We look for a crystal with a volume per atom of 30.166 Å³, give or take 0.400 Å³, among 12 crystals of space group I4/mmm that contain fluorine. Each candidate is calculated in turn with PBEsol in SIESTA.

Below are the candidates together with their known mean atomic mass.

| candidate | mean atomic mass (u) |
|---|---|
| Cd3Br4F2 | 77.20 |
| K2PtF4 | 49.90 |
| K2PdF4 | 37.23 |
| NaLi2F3 | 15.64 |
| CuF | 41.27 |
| K2PbF4 | 51.63 |
| K2NiF4 | 30.41 |
| Na4LiF5 | 19.39 |
| Li2AgF3 | 29.79 |
| K2SnF4 | 38.99 |
| K2Na3F5 | 24.22 |
| Sr2Ti2Sb2OF2 | 63.17 |

Among crystals of space group I4/mmm that contain fluorine, a higher mean atomic mass mostly goes with a larger volume per atom, according to earlier results. This guided which candidate to try next. We start with K2PdF4, which gives 16.817 Å³. The last result falls short, so we go to Cd3Br4F2, where the mean atomic mass is higher (77.20 u). The calculation gives 29.976 Å³. This crystal therefore meets the requirement, which completes the search after two runs.